# GaInSeS (P3m1): setting the minimum direct gap by biaxial strain in the (0001) plane

Using VASP with r2SCAN+D4, we look for the biaxial strain in the (0001) plane at which the minimum direct gap of GaInSeS (P3m1) comes to 1.50 eV, to within 0.04 eV. Before the calculations, each structure was relaxed with PBE+D3(BJ). Sampling is restricted to -2.4, -1.2, 0, +1.2 and +2.4 %, with nothing in between.

Starting at 0 % yields 1.06 eV. Since the value is too low and a single run cannot tell the direction, -1.2 % is tried next, giving 1.29 eV. A straight line through the last two runs reaches the target at about -2.3 %. The nearest available setting, -2.4 %, gives 1.52 eV. This falls within the tolerance, so the search for 1.50 eV ends with three runs.